## Finding the strain along [010] under uniaxial stress that gives LaScHf2O7 (C2) a chosen density

The aim is to find the strain along [010] under uniaxial stress at which LaScHf2O7 (C2) has a density of 6.395 g/cm³, within 0.005 g/cm³. The runs were made with PBEsol in VASP. For this question the available settings are -0.8, 0, +0.8 and +1.6 %. No other values can be computed.

The first run, at 0 %, gives 6.359 g/cm³. It is known that stretching a crystal usually lowers its density. As the value obtained so far is too low, the search moves to -0.8 %, and the result there is 6.392 g/cm³. This meets the target of 6.395 g/cm³ within the tolerance, and no further runs are needed.